We seek the strain along [001] under uniaxial stress at which SiGe5N8 (Pm) has a minimum direct gap of 2.394 eV. A deviation of 0.010 eV is accepted. The minimum direct gap is calculated with PBE, using GPAW 26.7.0. Calculations are available only at the following settings: -2, -1, 0, +1 and +2 %.

A first calculation at 0 % yields 2.302 eV.

This is too low. One run does not show which way to go. A second run is therefore made at -1 %. It gives 2.351 eV.

Drawing a straight line through the last two points, we expect the target near -1.9 %. The run at -2 %, the nearest setting, gives 2.389 eV.

This lies within the tolerance of the target, so the search ends.